At which pressure does the density of GeTe (R3m) reach 6.99 g/cm³, within 0.03 g/cm³? Calculations with LDA in GPAW 26.7.0 answer this. The data set covers 0, 1.5, 3 and 4.5 GPa and no other settings.

We start at 4.5 GPa. This gives 7.05 g/cm³.

Because pressure raises the density, a value that is too high calls for a move to 3 GPa. The run with 3 GPa gives 6.90 g/cm³. No setting meets the target. 3 GPa and 4.5 GPa are neighbours, and the target of 6.99 g/cm³ lies between their results. Neither result is within the tolerance. The closest is 4.5 GPa, with 7.05 g/cm³. A straight line between the two results reaches 6.99 g/cm³ at about 3.9 GPa.